The question here is which of 12 films that contain silver has an ionisation energy of 4.826 eV, within 0.070 eV. We calculate the ionisation energy one candidate at a time with LDA in VASP 6.6.1. One thing to keep in mind is that the structures were relaxed with PBEsol before these calculations were done. From earlier calculations, we already know the band gap of each candidate:

```
candidate           crystal structure                     film  band gap (eV)
GaAgBrN(11-20)                    R3m                   10.0 Å           0.66
Ag2SnTe3(100)                    Imm2                    4.6 Å           0.61
K3Ag2Bi5S10(11-20)                  –  10 Å, Ag at the surface           0.68
AgAuSe2(010)                        –   8 Å, Ag at the surface           0.18
Ag2O(111)                       Pn-3m                   10.9 Å           0.39
CuAgS(100)                       Cmcm                    7.8 Å           1.45
CuAgBrCl(11-20)                  P3m1                    7.9 Å           1.08
ThHfAg2P2O2(100)                    –   8 Å, Hf at the surface           0.20
ZrInAgTe3(010)                 P2_1/m                    4.1 Å           0.96
AgInTe2(11-20)                   P3m1                    6.8 Å           0.77
AlAgSeS(010)                       Cc                    8.2 Å           1.74
LaAgSO(100)                    P4/nmm                    8.1 Å           1.17
```

For films that contain silver, earlier results suggest that a larger band gap mostly goes with a higher ionisation energy. That tells us which candidate to try.

We start with CuAgBrCl(11-20), and its ionisation energy comes out as 5.814 eV.

Too high. Ag2O(111), whose band gap is 0.39 eV, is smaller in band gap and gives 5.383 eV.

The result exceeds the target. The next choice, AgAuSe2(010), has a smaller band gap of 0.18 eV and gives 4.792 eV.

This is the one, so we stop the search here.